# A crystal with a set shear modulus among crystals that contain arsenic

Which of 11 crystals that contain arsenic has a shear modulus of 26.7 GPa, within 0.7 GPa? The shear modulus is calculated with PET-OMat-S in UPET, one candidate at a time. The table lists the mean nearest-neighbour distance for each candidate, taken from earlier calculations.

```
candidate      structure  mean nearest-neighbour distance (Å)
AlGa3In2Sb5As         Cm                                2.669
Al8As5P3              Pm                                2.425
Ga4SbAs2P          P-42m                                2.479
Hf3As2S3           P-62m                                2.586
Al8SbAs2P5           R3m                                2.413
Ga3SbAs2            P3m1                                2.521
AlIn6As2P5           R3m                                2.561
Ga5AsP3N              Cm                                2.237
GaIn3As4            Amm2                                2.591
Ce2AlCo2As          P4mm                                2.618
In3AsPN             P3m1                                2.401
```

Earlier results for crystals that contain arsenic show that a larger mean nearest-neighbour distance mostly goes with a lower shear modulus. This guides the choice.

Candidate one is AlGa3In2Sb5As, at 24.4 GPa.

Since the result lies below the target, Ce2AlCo2As comes next, with a smaller mean nearest-neighbour distance of 2.618 Å. Its value is 18.6 GPa.

Against the rule of thumb, Ce2AlCo2As lands further from the target. The mean nearest-neighbour distance alone does not decide the outcome, and the search continues. A smaller mean nearest-neighbour distance should raise the result, so Ga3SbAs2 (2.521 Å) follows and gives 32.5 GPa.

A straight line through the last two results puts the target at a mean nearest-neighbour distance of about 2.561 Å. Of the remaining candidates, AlIn6As2P5 comes nearest, at 2.561 Å, and gives 30.4 GPa.

Linear estimate: a mean nearest-neighbour distance of about 2.631 Å. Nearest remaining candidate: GaIn3As4, at 2.591 Å, giving 26.6 GPa.

This crystal is the one sought, and the search ends.